# Strain along [11-20] under uniaxial stress as a control parameter for the transverse strain of WS2 (R3m)

The target is a transverse strain of 0.28 % for WS2 (R3m), with an accepted deviation of 0.03 %. The required strain along [11-20] under uniaxial stress is found from a series of GFN1-xTB calculations in tblite 0.8.0. No setting other than -1.6, -0.8, +0.8 and +1.6 % can be used in a run.

At +1.6 %, a value of -0.27 % is obtained in the first run.

Because a crystal that is stretched in one direction usually shrinks across it and the current value is too low, -0.8 % is chosen for the next run. It yields 0.15 %.

The last two runs are joined by a straight line, which meets the target at roughly -1.54 %. A run at -1.6 %, the nearest available setting, yields 0.28 %.

This is within the tolerance around the target of 0.28 %, and the search is ended after three runs.